MACE-MPA-0 calculations in MACE 0.3.16 are run one candidate at a time to find which of 13 crystals of the WC type has a density of 12.568 g/cm³, within 0.500 g/cm³.

For every candidate, the mean atomic mass is known in advance:

| candidate | mean atomic mass (u) |
|---|---|
| WN | 99 |
| NbP | 62 |
| RuMo | 99 |
| MgAl | 26 |
| LuHf | 177 |
| WP | 107 |
| CuPt | 129 |
| CaEu | 96 |
| MoN | 55 |
| NiPd | 83 |
| CrN | 33 |
| NbAs | 84 |
| HfGa | 124 |

In earlier results for crystals of the WC type, crystals with a higher mean atomic mass mostly show a higher density, and the candidates are chosen accordingly.

The first candidate is MoN, with a density of 9.201 g/cm³. Too low. Next comes NiPd, whose mean atomic mass is higher at 83 u, and it gives 10.255 g/cm³. Using a straight line through the last two results, the target mean atomic mass is about 144 u. Among the remaining candidates CuPt is closest, at 129 u, and yields 15.338 g/cm³. The last two results, joined by a straight line, suggest a mean atomic mass near 104 u. Next is WP (107 u), the closest remaining, with 12.400 g/cm³. That value lies within the tolerance, and the search among crystals ends here after four runs.